Here there are 9 lanthanum-doped crystals, and the goal is the one whose change in volume per atom comes to -2.314 %, within 0.300 %. Each candidate is calculated separately with PBE, using VASP 6.6.1.

Here is the distance to the site's neighbours for each candidate, taken from earlier calculations:

\begin{tabular}{lrrr}
\hline
candidate & crystal structure & defect & mean distance to neighbours (Å) \\
\hline
SrPt2 & cubic Laves & La-doped, cell of 24 atoms & 3.29 \\
ZrO2 & P4\_2/nmc & La-doped, cell of 24 atoms & 2.40 \\
BaTi2As2O & P4/mmm & La-doped, cell of 24 atoms & 3.81 \\
Sr5Ca3 & I4/mmm & La-doped, cell of 32 atoms & 4.10 \\
K & bcc & La-doped, cell of 32 atoms & 4.42 \\
Mg2Zr3O8 & P6\_3mc & La-doped, cell of 26 atoms & 2.38 \\
BaCuRuAs2 & I-4m2 & La-doped, cell of 25 atoms & 3.36 \\
Sr3Ti2NbO9 & P4/mmm & La-doped, cell of 30 atoms & 2.78 \\
ZrHfO4 & P-4m2 & La-doped, cell of 24 atoms & 2.41 \\
\hline
\end{tabular}

For lanthanum-doped crystals, earlier results show that the distance to the site's neighbours and the change in volume per atom mostly move in opposite directions, with a larger distance to the site's neighbours going along with a smaller change in volume per atom, and that guides the search.

First up is La-doped SrPt2, which gives -0.043 %.

We're above the target, so we pick La-doped BaTi2As2O, whose distance to the site's neighbours of 3.81 Å is larger. That gives -3.067 %.

We're below the target, so we pick La-doped BaCuRuAs2, whose distance to the site's neighbours of 3.36 Å is smaller. That gives -2.500 %.

So the search stops here, since this crystal is the one we were after, found after three runs.